# Effect of thickness of a film with (11-20) faces on the ionisation energy of AlGaPN (P3m1)

This section determines the thickness of a film with (11-20) faces at which AlGaPN (P3m1) has an ionisation energy of 5.46 eV, within 0.03 eV, using r2SCAN in VASP 6.6.1. Only the following settings are available for the runs: 3.5, 5.2, 7 and 8.7 Å.

At 5.2 Å, the first run gives 5.56 eV. One run leaves the direction open, and the value is too high. The second run, at 8.7 Å, gives 5.17 eV. At 7 Å, between 5.2 Å and 8.7 Å, where the target is bracketed, the value is 5.46 eV. With this, the search is complete after three runs.

In the table that follows, each run is given in the order in which it was performed.

| thickness (Å) | ionisation energy (eV) |
|---|---|
| 5.2 | 5.56 |
| 8.7 | 5.17 |
| 7 | 5.46 |